The goal is a band gap of 2.821 eV, within 0.100 eV. The candidates are 15 crystals that contain gallium. We compute them one by one using PBEsol in SIESTA. All structures had already been relaxed with PBE. The values here were calculated on those structures.

One thing is known in advance: the mean atomic mass. This table gives it for each candidate.

| candidate | mean atomic mass (u) |
|---|---|
| Al3Ga4InO12 (R3) | 33.33 |
| Sc2AlGa3N6 (Cm) | 34.18 |
| Al2Ga3P5 (I-4m2) | 41.80 |
| Ga2SiGeO7 (Cm) | 32.01 |
| AlGa5P6 (P3m1) | 46.79 |
| ScAlGaInO6 (Cm) | 35.25 |
| Ga3InAs4 (P-43m) | 77.96 |
| GaAlN2 (Pmn2_1) | 31.18 |
| Ga3InSb2As2 (P3m1) | 89.67 |
| GaInSbAs (P3m1) | 95.31 |
| GaAlAs2 (Pmn2_1) | 61.64 |
| GaAlP2 (P3m1) | 39.66 |
| MnGaGe (P4/nmm) | 65.76 |
| Ga2PN (P3m1) | 46.11 |
| Ga4Ni3Pt (R3) | 81.26 |

Among crystals that contain gallium, earlier results link the two properties. A higher mean atomic mass mostly comes with a smaller band gap. That guides the next choice.

First up is AlGa5P6, which gives 1.322 eV.

Too low. We move to GaAlN2, whose mean atomic mass is lower at 31.18 u. That gives 2.791 eV.

This is close enough to 2.821 eV. So this crystal is the one we wanted.